Suppose a formation energy of -2.63 eV/atom is required, within 0.08 eV/atom. Which of 12 crystals that contain niobium provides it? We calculate candidates one at a time, using VASP with PBE+D3(BJ). The volume per atom of each candidate is known from earlier calculations and is listed in the table below.

```
candidate    structure  volume per atom (Å³)
Nb2O5           P2_1/m                12.809
NbVMo2S8         P-6m2                17.408
Nb2Re2Se5S3       P3m1                19.398
Nb2W2Se3S5        P3m1                18.918
NbPtSe4           P2/m                21.360
TaNb3S8           P2/m                18.941
Nb5S8             C2/m                17.392
Nb2O5             Pbam                16.747
Nb4Se5S3            Cm                20.377
Ta2NbMoSe8        P3m1                20.946
Nb2TeS3           P3m1                20.157
Nb2ReWS8          P3m1                17.940
```

Since earlier results for crystals that contain niobium show that a larger volume per atom mostly comes with a higher formation energy, the volume per atom serves as a guide.

For Ta2NbMoSe8, the first candidate, the result is -0.77 eV/atom. To bring the result down, the search picks a crystal with a smaller volume per atom: Nb2O5 (Pbam) (16.747 Å³). It gives -2.60 eV/atom. With this crystal the search ends after two runs.